## Adjustment of strain along [0001] under uniaxial stress toward a set density for InAs (wurtzite)

At which strain along [0001] under uniaxial stress does the density of InAs (wurtzite) come to 5.448 g/cm³, within 0.005 g/cm³? This was answered with PET-MAD-S 1.6 calculations in UPET. Runs were possible only at 0, +1, +2 and +3 %.

A first calculation at 0 % returned 5.541 g/cm³. It is known that stretching a crystal usually lowers its density. Because the current value was too high, +2 % was chosen next. It gave 5.479 g/cm³. A straight line through the two latest runs gave about +3.0 % for the target, so the next run was at +3 %, the closest available. It gave 5.448 g/cm³. That met the target of 5.448 g/cm³ within the tolerance, which closed the search.